At which biaxial strain in the (001) plane does the elastic constant C33 of Zn2SeS (P-4m2) come to 77.3 GPa, within 2.0 GPa? This was determined from PBEsol calculations in Quantum ESPRESSO. Within this study, runs can be made at 0, +1.5, +3 and +4.5 % and at no other setting.

The first run, at 0 %, gives 98.0 GPa. +3 % was tried next, because the first run, made at the end of the range of settings, gave a value that was too high and left candidates on one side only. It gave 80.5 GPa. Moving further in the same direction, to +4.5 %, yields 72.6 GPa. Between the adjacent settings +3 % and +4.5 % the result passes through the target of 77.3 GPa, yet neither falls within the tolerance. +3 % gives the nearest value, 80.5 GPa. Interpolating linearly, the target would be met at about +3.6 %.